PBEsol calculations in VASP 6.6.1 locate the pressure that gives ScInN2 (R-3m) a minimum direct gap of 2.82 eV, within 0.02 eV. The available runs cover 0, 4, 8 and 12 GPa and no settings in between.

The first run, at 0 GPa, gives 2.52 eV. The first run takes the outermost setting and undershoots the target. With settings available on one side only, 4 GPa comes next and produces 2.68 eV. The straight line through the two latest runs hits the target at about 7.5 GPa. We take 8 GPa, the nearest setting, and obtain 2.83 eV. The target is met at 8 GPa, where the value is 2.83 eV. The search uses three runs.

The runs described above appear below in chronological order.

| pressure (GPa) | minimum direct gap (eV) |
|---|---|
| 0 | 2.52 |
| 4 | 2.68 |
| 8 | 2.83 |